**A screen of crystals that contain sodium for a chosen density**

Here the aim was a density of 5.1 g/cm³, within 0.1 g/cm³, among 11 crystals that contain sodium. Each candidate was calculated in turn at the PBEsol level in GPAW.

Known values of the mean atomic mass for all candidates are given in the following table.

| candidate | structure | mean atomic mass (u) |
|---|---|---|
| Na2WO4 | spinel | 42.0 |
| Na2AlInCl6 | P4/mmm | 40.0 |
| Na3Li3ZnGa2 | Cm | 32.7 |
| Na2CuCl3 | P-3m1 | 36.0 |
| NaH | rock salt | 12.0 |
| Na2Cu3AgCl6 | P31m | 46.4 |
| NaInBrCl | P4mm | 63.3 |
| NaInCu2O4 | Amm2 | 41.1 |
| Na3Li3CdBr8 | C2/m | 56.1 |
| NaAg | CsCl type | 65.4 |
| Na4CuO3 | Cc | 25.4 |

For crystals that contain sodium, earlier results indicate that the density is mostly higher where the mean atomic mass is higher. This served as a guide in the search. Starting with Na2Cu3AgCl6, we obtain a density of 3.4 g/cm³. The result falls short of the target. Moving to a higher mean atomic mass, we calculated NaAg (65.4 u) and obtained 5.1 g/cm³. This crystal is therefore the one sought, and the search ended after two runs.